At which strain along [0001] under uniaxial stress does the density of MgHfZnSnO6 (R3) come to 7.048 g/cm³, to within 0.006 g/cm³? This question is addressed through r2SCAN calculations carried out in VASP 6.6.1. Runs are possible at -1.2, 0, +1.2 and +2.4 % and at no other settings.

The initial run was made at 0 % and produced 7.089 g/cm³.

Because stretching a crystal usually lowers its density, a value that is too high indicates which side of the range to pursue. The run at +1.2 % was chosen on that basis and yields 7.047 g/cm³. This lies within the tolerance of the target, and the search is concluded after two runs.